### Matching a required effective electron mass within a set of crystals that contain zinc

Which of 13 crystals that contain zinc reaches an effective electron mass of 0.204 mₑ, within 0.010 mₑ, is settled by calculation. With PBE in VASP 6.6.1, the candidates are treated one at a time. The table below lists the band gap of each candidate, as known from earlier calculations.

| candidate | band gap (eV) |
|---|---|
| Mg2Zn5Te6S (R3m) | 0.7 |
| ZnBe10CdO12 (P1) | 3.2 |
| Li4ZnCd3P4 (P-43m) | 0.8 |
| Zn6TeCN2 (Pmn2_1) | 0.6 |
| MgZnF4 (I4_1/amd) | 4.3 |
| Mg2Zn2TeSe3 (Cm) | 1.4 |
| MgZnSi2O6 (Pmc2_1) | 4.4 |
| Zn2Ga3InO8 (Cm) | 1.1 |
| MgZn6O7 (Imm2) | 0.9 |
| MgZnIn4O8 (F-43m) | 1.5 |
| Zn3AlGaO6 (Pm) | 1.2 |
| Zn2Hg2PbS5 (Imm2) | 1.1 |
| Mg2ZnCd3O6 (C2/m) | 0.6 |

In earlier results for crystals that contain zinc, the crystals whose band gap is larger mostly have an effective electron mass that is larger. This trend guides the choice.

The first candidate is Mg2Zn5Te6S, whose effective electron mass comes out as 0.158 mₑ. Too low. Following the rule of thumb, we choose Zn2Ga3InO8, whose band gap of 1.1 eV is larger, and find 0.182 mₑ. A straight line through the last two results puts the target at a band gap of about 1.5 eV. Of the remaining candidates, MgZnIn4O8 comes nearest, at 1.5 eV, and it gives 0.200 mₑ. The result meets the target of 0.204 mₑ within the tolerance, and this crystal is the one sought.